Task: which of 11 point defects in crystals that contain scandium has a defect formation energy of 6.55 eV, within 0.50 eV? We calculate the defect formation energy with PBEsol in VASP, one candidate at a time. For each candidate, the outward shift of the neighbours is known from earlier work. Here are the values.

```
candidate    crystal structure                                             defect  mean outward shift of neighbours (Å)
Sc2ZrAs2Se2               Pmmm         As vacancy (6-fold site), cell of 27 atoms                                  0.03
YScInN3                   I4mm                 Sc-on-Y antisite, cell of 30 atoms                                 -0.07
Sc2Si2O7                  C2/m                       Sc vacancy, cell of 32 atoms                                  0.39
ScZnInO4                   R3m                Zn-on-Sc antisite, cell of 28 atoms                                  0.00
ScRuB                    P-62m                       Ru vacancy, cell of 26 atoms                                  0.02
ScAlCu2O4                 P2/m                Cu-on-Al antisite, cell of 32 atoms                                  0.13
ScAlGa2O6                   R3         Ga vacancy (site 2 of 2), cell of 39 atoms                                  0.19
ScAl2In3N6                  Cm  In-on-Al antisite (site 2 of 2), cell of 36 atoms                                  0.21
ScNi2              cubic Laves                       Ni vacancy, cell of 23 atoms                                 -0.02
YSc5N6                    P2/m   Y-on-Sc antisite (site 2 of 3), cell of 24 atoms                                  0.06
ScAlIn2O6                P-6m2                       Sc vacancy, cell of 39 atoms                                  0.07
```

Which candidate comes next? For point defects in crystals that contain scandium, earlier results help. A larger outward shift of the neighbours there mostly means a higher defect formation energy.

Candidate 1 is the Sc vacancy in ScAlIn2O6. We get a defect formation energy of 13.42 eV.

This is too high. So we pick a crystal with a smaller outward shift of the neighbours: the Sc-on-Y antisite in YScInN3, with -0.07 Å. It gives -0.37 eV.

A linear estimate from the last two results gives an outward shift of the neighbours of about 0.00 Å. Among the crystals left, the Zn-on-Sc antisite in ScZnInO4 is nearest, at 0.00 Å. It gives 6.34 eV.

This matches the target of 6.55 eV. The search ends here.